The aim is to identify which of 10 crystals that contain tellurium has a density of 4.2 g/cm³, to within 0.1 g/cm³. The density is calculated with PBEsol in VASP, one candidate at a time. Each candidate is listed below together with its mean atomic mass, which is already known.

| candidate | structure | mean atomic mass (u) |
|---|---|---|
| Li3NbTeS3 | R3m | 42 |
| ZnPb5Te6 | C2/m | 156 |
| SrLi3GaTe4 | P-43m | 77 |
| Zr6VTe2 | P-62m | 95 |
| Mg4CdTe5 | R3m | 85 |
| Ag2HgSnTe4 | Amm2 | 131 |
| InAuTeS | I2_12_12_1 | 118 |
| Zn6Te5O | P31m | 87 |
| InCuTe2 | R-3m | 108 |
| MnCdTeSe | Cm | 93 |

Earlier results for crystals that contain tellurium show that those with a higher mean atomic mass mostly also have a higher density. This tendency guides the choice of candidates here. Starting with Ag2HgSnTe4, the calculated density is 6.6 g/cm³. This value is too high, so a crystal with a lower mean atomic mass is considered next: MnCdTeSe, whose mean atomic mass is 93 u. It gives 5.3 g/cm³. To lower the result, a candidate with a lower mean atomic mass is selected, namely SrLi3GaTe4 (77 u). It yields 4.1 g/cm³. As this value is within the tolerance of the target, the search is concluded, and this crystal is the one sought.